### Searching films with (100) faces that contain fluorine for a target surface energy

Which of these 9 films with (100) faces that contain fluorine has a surface energy of 0.25 J/m², within 0.02 J/m²? We calculate the surface energy one candidate at a time with PBEsol in Quantum ESPRESSO. We already have the mean nearest-neighbour distance for all candidates from earlier work, as follows.

| candidate | crystal structure | film | mean nearest-neighbour distance (Å) |
|---|---|---|---|
| CaCdF4(100) | C2/m | 6.2 Å | 2.316 |
| Al4N3F3(100) | C2 | 4.1 Å | 1.864 |
| NaMgF3(100) | Pnma | 11.0 Å | 2.012 |
| Cd2HgF6(100) | Immm | 3.8 Å | 2.256 |
| PdF4(100) | I4_1md | 9.9 Å | 1.897 |
| PdF2(100) | P4_2/mnm | 4.8 Å | 2.100 |
| Mg3Br4F2(100) | I4/mmm | 11.6 Å | 2.254 |
| Cs2IF(100) | P4/mbm | 13.1 Å | 3.045 |
| BaLiTeF(100) | P4/nmm | 6.7 Å | 2.590 |

We lean on earlier results for films with (100) faces that contain fluorine, in which a larger mean nearest-neighbour distance mostly goes together with a lower surface energy.

We began with Al4N3F3(100), whose surface energy comes out at 1.95 J/m². The result is above the target, so the next pick has a larger mean nearest-neighbour distance. That is Cs2IF(100), with 3.045 Å, and it gives 0.14 J/m². The value is too low, so we went for BaLiTeF(100), which has a smaller mean nearest-neighbour distance of 2.590 Å. It gives 0.62 J/m². After three runs, we have not found the crystal we were looking for. The results and the search rule point to a mean nearest-neighbour distance between 2.590 Å and 3.045 Å, aiming at 0.25 J/m², yet no candidate left to try has a value there. Of everything computed, Cs2IF(100) came closest with 0.14 J/m².